The target is a maximum zone-centre phonon frequency without LO shift of 252.59 cm⁻¹ ± 30.00 cm⁻¹. Among 12 crystals that contain lanthanum, candidates are calculated one by one using PET-MAD-S 1.6 (UPET 0.3.1).

For guidance, the already known mean atomic mass of the candidates is tabulated below.

```
candidate,structure,mean atomic mass (u)
LaV2InO8,I-4m2,40.3
LaIn3,Cu3Au type,120.8
Li3La,Fm-3m,39.9
NaCaLaCl6,P312,46.1
LaTeF,P4/nmm,95.2
La2CdPd4Pb,P-3m1,127.9
La2HfS2N2,P-6m2,78.3
LaZn,CsCl type,102.1
La4SbP3,Pm-3m,96.3
LaZn3As2P,P-6m2,73.7
LiLaPbP2,Pmmm,83.0
LaAlO3,I4/mcm,42.8
```

The selection is guided by earlier results for crystals that contain lanthanum: in these, the maximum zone-centre phonon frequency without LO shift mostly falls as the mean atomic mass rises.

Initial candidate: LaAlO3, with 773.81 cm⁻¹. Since the result is too high, the next candidate has a higher mean atomic mass. LaZn, with 102.1 u, gives 109.85 cm⁻¹. A straight line through the last two results places the target at a mean atomic mass of about 89.4 u. The closest remaining candidate is LaTeF (95.2 u), which gives 258.10 cm⁻¹. As this result lies within tolerance of the target value, this crystal is the one sought.